At which biaxial strain in the (0001) plane does TiB2 (P6/mmm) attain an electron mean free path at 300 K of 45.2 nm, to within 0.6 nm? This was determined from PBEsol calculations performed with the unnamed code. Calculations are available only at the following settings: -4.5, -3, -1.5 and 0 %.

The search started at 0 % with a result of 41.1 nm. The first run used the extreme setting and returned a value that was too low. This left settings on a single side of it, of which -3 % was tried next. The result was 50.5 nm. A straight line through the last two runs reaches the target at about -1.3 %. The nearest available setting, -1.5 %, gives 44.9 nm. With the target of 45.2 nm reproduced within the tolerance, the search is complete.

For reference, all calculations are collected below in the sequence in which they were carried out.

| strain (%) | electron mean free path at 300 K (nm) |
|---|---|
| 0 | 41.1 |
| -3 | 50.5 |
| -1.5 | 44.9 |